The task is to find, among 14 crystals of two elements, one whose isotopically pure lattice thermal conductivity at 300 K is 428.2 W/(m K) to within 20.0 W/(m K). Each candidate is calculated in turn with PBEsol in VASP.

The table below lists the transverse speed of sound of each candidate, taken from earlier calculations.

| candidate | structure | transverse speed of sound (km/s) |
|---|---|---|
| Si9Ge | Imm2 | 4.781 |
| Si7C | I-42m | 5.414 |
| SnO2 | I4_1/amd | 2.875 |
| TiO2 | Pbcn | 4.505 |
| MgTe | zinc blende | 1.757 |
| BN | wurtzite | 10.548 |
| BeO | zinc blende | 7.130 |
| Si3Ge | P-4m2 | 4.336 |
| Al2O3 | C2/m | 5.347 |
| Rb2S | antifluorite | 1.641 |
| ZnS | P6_3mc | 2.861 |
| SiC7 | P-43m | 10.010 |
| SrTe | rock salt | 2.099 |
| Li2S | antifluorite | 4.466 |

We can use what is known about crystals of two elements. In earlier results, those with a higher transverse speed of sound mostly had a higher isotopically pure lattice thermal conductivity at 300 K, and we choose the next candidate accordingly.

We start with MgTe. Its isotopically pure lattice thermal conductivity at 300 K is 11.5 W/(m K).

Since we are below the target, we move to a higher transverse speed of sound. The candidate is Si9Ge (4.781 km/s), and it gives 53.2 W/(m K).

The result is below the target, so the next candidate should have a higher transverse speed of sound. We take BeO, whose transverse speed of sound is 7.130 km/s, and get 428.6 W/(m K).

That is within the tolerance, so this crystal is the one we wanted.